Here the search runs over 11 crystals that contain tin. The aim is a Debye temperature of 600.5 K, within 20.0 K, and each candidate is calculated separately with r2SCAN in the unnamed plane-wave code. Previous calculations provide the mean nearest-neighbour distance for all candidates. They are shown in the table that follows.

```json
[
  {"candidate": "Sn4S5", "structure": "I4/m", "mean nearest-neighbour distance (Å)": 2.69},
  {"candidate": "SnO2", "structure": "rutile", "mean nearest-neighbour distance (Å)": 2.06},
  {"candidate": "PtSn2", "structure": "fluorite", "mean nearest-neighbour distance (Å)": 2.81},
  {"candidate": "FeRu2Sn", "structure": "Heusler", "mean nearest-neighbour distance (Å)": 2.68},
  {"candidate": "SnN3", "structure": "R-3m", "mean nearest-neighbour distance (Å)": 1.68},
  {"candidate": "GeSn2Te3Se", "structure": "Cm", "mean nearest-neighbour distance (Å)": 2.85},
  {"candidate": "SnO2", "structure": "Pbcn", "mean nearest-neighbour distance (Å)": 2.03},
  {"candidate": "NiAgSn2", "structure": "P-3m1", "mean nearest-neighbour distance (Å)": 2.63},
  {"candidate": "ZrGe2SnO8", "structure": "P-1", "mean nearest-neighbour distance (Å)": 1.91},
  {"candidate": "Li8SnO6", "structure": "P6_3cm", "mean nearest-neighbour distance (Å)": 1.94},
  {"candidate": "Cd2SnO4", "structure": "spinel", "mean nearest-neighbour distance (Å)": 2.07}
]
```

Within crystals that contain tin, earlier results show a larger mean nearest-neighbour distance mostly paired with a lower Debye temperature, and this is what guides the choice here.

The search starts with SnO2 (rutile). Its Debye temperature is 546.1 K. The result lies below the target. We therefore turn to a crystal with a smaller mean nearest-neighbour distance, namely Li8SnO6 (1.94 Å), and obtain 602.0 K. Its result lies within the tolerance of the target, so this is the crystal sought, found after two runs.